At which strain along [110] under uniaxial stress does the volume per atom of TiAl (P4/mmm) reach 15.846 Å³, within 0.006 Å³? Runs with PBEsol in VASP answer this. The choice is limited to 0, +0.75, +1.5 and +2.25 %, since calculations are possible at these settings and at no others.

First, 0 %: the run gives 15.764 Å³. It is known that stretching a crystal usually gives it more volume. Because the current value is too low, the next run used +1.5 % and obtained 15.846 Å³. That result is within the tolerance, and the search stops after two runs.